This search looks for the biaxial strain in the (001) plane giving Li4Ti2SiGeO10 (P-4m2) a band gap of 3.456 eV, with a tolerance of 0.010 eV. Each run is a PBE calculation in SIESTA 5.4.2. These runs used structures relaxed previously with PBEsol. For reference, the available settings are 0, +1.2, +2.4 and +3.6 %, and no others.

We begin at +1.2 %, which gives 3.430 eV. The value is below the target. With only one point the direction is unknown, so we try 0 %, which gives 3.478 eV. Search ends without a match. The target of 3.456 eV falls between the results for 0 % and +1.2 %, adjacent settings, and both miss by more than the tolerance. Best available: 0 %, giving 3.478 eV. Linear interpolation puts the target at roughly +0.6 %.